Locating a wanted formation energy among crystals of 5 elements

Which of 15 crystals of 5 elements reaches a formation energy of -1.5670 eV/atom, within 0.1000 eV/atom? To answer this, the formation energy is calculated with SevenNet-l3i5 in SevenNet, one candidate after another.

Previous calculations supply the mean nearest-neighbour distance of all candidates considered here, which are listed in the following table.

\begin{tabular}{lrr}
\hline
candidate & structure & mean nearest-neighbour distance (Å) \\
\hline
Al2GaInCu4O8 & C2/m & 1.90 \\
ZrTiSi2N4O2 & P1 & 1.73 \\
MgZnSiGeP4 & I-4 & 2.32 \\
LaScTaNbO8 & P1 & 1.98 \\
Ga5InSb3As2P & Cm & 2.53 \\
TiSi2GeSn2C2 & P3m1 & 2.20 \\
BaSrHfSnO6 & P4/n & 2.21 \\
Ba3SrNb2Al2O12 & I4mm & 2.15 \\
Sr4Ta2AlGaO12 & P4/m & 2.11 \\
Ge3SnTe2SeS & Pm & 2.70 \\
ZnAu2GeSe2S2 & Fmm2 & 2.41 \\
TaWMo2As2P2 & Pm & 2.47 \\
Sn2Pb2TeSe2S & P4/mmm & 3.00 \\
TaNb2Co3SiGe2 & Amm2 & 2.46 \\
RbHf2AlS5O & Amm2 & 2.31 \\
\hline
\end{tabular}

Earlier results for crystals of 5 elements show that those with a larger mean nearest-neighbour distance mostly have a higher formation energy, and this trend guides the choice of candidates. The first candidate is Ga5InSb3As2P, and its formation energy is calculated to be -0.2226 eV/atom. Because the value exceeds the target, Ba3SrNb2Al2O12 is tried next, since its mean nearest-neighbour distance of 2.15 Å is smaller. It returns -2.8396 eV/atom. Drawing a straight line through the two most recent results places the target near a mean nearest-neighbour distance of 2.33 Å, so MgZnSiGeP4, the closest of those left at 2.32 Å, is calculated next and yields -0.3198 eV/atom. A linear estimate from the two latest results gives a mean nearest-neighbour distance of about 2.24 Å for the target, and BaSrHfSnO6, which at 2.21 Å comes nearest among the remaining crystals, gives -2.8011 eV/atom. A straight line through the last two results puts the target at a mean nearest-neighbour distance of about 2.26 Å. Among the remaining candidates, RbHf2AlS5O comes nearest, with 2.31 Å, and it gives -1.5467 eV/atom. The search therefore ends with this crystal, which matches the target of -1.5670 eV/atom after five runs.